A search among crystals that contain aluminium for a target shear modulus

Which of 10 crystals that contain aluminium has a shear modulus of 26.64 GPa, within a tolerance of 2.00 GPa? To answer this, the shear modulus of individual candidates is calculated in turn with SevenNet-0 in SevenNet 0.13.0. Previous calculations have established the formation energy of each candidate. The table below presents these values.

| candidate | structure | formation energy (eV/atom) |
|---|---|---|
| AlGa3In2N6 | P3m1 | -0.41 |
| AlBSbAs | Pm | 0.09 |
| Al3Cu5 | P2/m | -0.22 |
| Sc3AlO6 | R3 | -3.41 |
| Y3Al3In2N8 | Cm | -0.94 |
| TiAlCoRu | F-43m | -0.75 |
| AlTlAsP | P3m1 | -0.16 |
| AlCo2Mo | P4/mmm | -0.22 |
| TiNbAlMo | F-43m | -0.31 |
| Ti2Al3Cu | Cm | -0.39 |

For crystals that contain aluminium, previous results suggest that the formation energy and the shear modulus tend to move in opposite directions: those with a higher formation energy mostly have a lower shear modulus. This serves as a guide in the present search. For TiNbAlMo, the first crystal considered, the shear modulus comes out as 16.67 GPa. This value is too low, so a crystal with a lower formation energy is considered next: Y3Al3In2N8, whose formation energy is -0.94 eV/atom. It gives 39.32 GPa. Drawing a straight line through the two most recent results, the target corresponds to a formation energy of roughly -0.59 eV/atom. Among the candidates left, TiAlCoRu, with -0.75 eV/atom, lies closest, and its calculation gives 60.81 GPa. This departs from the rule of thumb: the result for TiAlCoRu lies further from the target, so factors other than the formation energy must also play a part. To lower the result, a candidate with a higher formation energy is selected, namely Ti2Al3Cu (-0.39 eV/atom). It yields 26.69 GPa. This crystal is therefore the one that was sought, and the search ends after four runs.